Which of these 10 crystals of three elements reaches a minimum optical phonon frequency of 107.44 cm⁻¹, within 3.00 cm⁻¹? We find out by running MACE-MPA-0+D3(BJ) in MACE on one candidate after another.

From earlier calculations we already know the bulk modulus of each candidate:

```
candidate  structure  bulk modulus (GPa)
W3Se2S4           Cm                60.5
BiSbI6          P312                 7.7
Sn4SeS7          R3m                51.8
AlIn3Bi4        P3m1                39.1
Mg2Zn5O7         R3m               134.5
Si5SnC6         P3m1               206.9
Al3InO6           R3               212.0
KSbS2           R-3m                43.3
ScAlSe3         P3m1                40.9
Ce3SnO8         C2/m               186.0
```

The choice is guided by earlier results for crystals of three elements, in which those with a higher bulk modulus mostly have a higher minimum optical phonon frequency.

Starting with Mg2Zn5O7, we get 44.53 cm⁻¹. Too low, so we move to a higher bulk modulus and try Al3InO6 (212.0 GPa), which gives 170.11 cm⁻¹. By a linear estimate, the target should sit at a bulk modulus near 173.3 GPa. So we try Ce3SnO8, whose bulk modulus of 186.0 GPa is closest, and obtain 107.79 cm⁻¹. That is within the tolerance, so the search is over.